### Locating a target lattice parameter a for SrTiNbSnO6 (F-43m) by scanning the pressure

At which pressure does SrTiNbSnO6 (F-43m) attain a lattice parameter a of 7.90 Å, within 0.01 Å? PBE calculations in Quantum ESPRESSO address this. We considered exclusively the values 0, 2.5, 5 and 7.5 GPa.

A first calculation at 0 GPa returns 8.01 Å.

At this stage the result is too high. It is known that pressure usually shortens the lattice parameters. The search therefore moves to 2.5 GPa, which yields 7.97 Å.

Next comes 7.5 GPa, the setting closest to the linear estimate of about 6.9 GPa. It gives 7.90 Å.

Since this matches the target of 7.90 Å within the tolerance, no further runs are needed.